Among 14 crystals of three elements, one is sought whose net spin moment per atom is 4.80 μB within 0.10 μB. Calculations with PBE+U in VASP 6.6.1 are run on one candidate after another.

We have the volume per atom for all candidates from earlier calculations. They are listed here.

```
candidate,structure,volume per atom (Å³)
BaV3O6,R3m,11.5
Ca4Mn9O17,C2,12.4
Cr2SO6,P4_2/mnm,9.3
TiVO3,R3c,10.8
Eu2Zn2As3,C2/m,23.9
LaMn2F8,I-42m,14.0
Cr2SnO5,Cmc2_1,13.5
Lu2Ni2O5,Pbam,11.1
Ba2Mn3O5,C2/m,15.5
Fe9Ni3O16,Pmm2,11.1
K4V5O12,P-3m1,12.5
Na3V3O8,P-3m1,13.4
Gd5Ga2As,Amm2,26.7
Eu2InCo2,P4/mbm,23.2
```

We can use a trend seen before in crystals of three elements: a larger volume per atom mostly comes with a larger net spin moment per atom. It points to the next candidate. The search opens with K4V5O12, whose net spin moment per atom is 0.24 μB. That is below the target. A crystal with a larger volume per atom should help, so Gd5Ga2As (26.7 Å³) is next, giving 4.75 μB. This crystal meets the target, and we stop.